# Finding the biaxial strain in the (001) plane at which NiCu5 (C2/m) reaches a set strain normal to the plane

Question: at which biaxial strain in the (001) plane does the strain normal to the plane of NiCu5 (C2/m) reach -0.718 %, within 0.100 %? I answer it with r2SCAN calculations in VASP 6.6.1. My calculations are restricted to -2, -1, +1 and +2 %, so the answer has to come from those runs.

Starting point: -2 %, giving 1.456 %. The last result is too high, and a crystal that is stretched in a plane usually gets thinner across it. I therefore chose +1 % as the next setting. Result: -0.684 %. That is within the tolerance, so I stop here after two runs.